For Ga2In6Te3Se5 (Pm), the aim is a density of 5.40 g/cm³ within 0.01 g/cm³, reached by varying the biaxial strain in the (001) plane. The runs use r2SCAN+D3(BJ) in GPAW 26.7.0. Runs can be carried out at -2, -1, 0, +1 and +2 %, and at no other setting.

The opening run is made at 0 % and gives 5.47 g/cm³. It is known that stretching a crystal usually lowers its density. As the result so far is too high, the search moves to +2 %, where the value is 5.34 g/cm³.

By a linear estimate through the last two points, the target lies at about +1.1 %. The next run therefore uses +1 % and gives 5.40 g/cm³. With the result inside the tolerance, the search is complete after three runs.

The runs are summarized below in the sequence in which they were made.

| strain (%) | density (g/cm³) |
|---|---|
| 0 | 5.47 |
| 2 | 5.34 |
| 1 | 5.40 |